Calculations with PET-OMat-S in UPET 0.3.1 determine the biaxial strain in the (0001) plane at which TiTaAlC (P-3m1) has a strain normal to the plane of 1.721 %, to within 0.200 %. The available settings are limited to -3, -1.5, +1.5 and +3 %.

The first run, at +3 %, gives -1.726 %. The result so far is too low, and a crystal that is stretched in a plane usually gets thinner across it. This points to +1.5 %, which gives -0.886 %. The last two runs, joined by a straight line, put the target near -3.2 %. The run at -3 %, the closest setting available, gives 1.623 %. This is within tolerance. The search ends.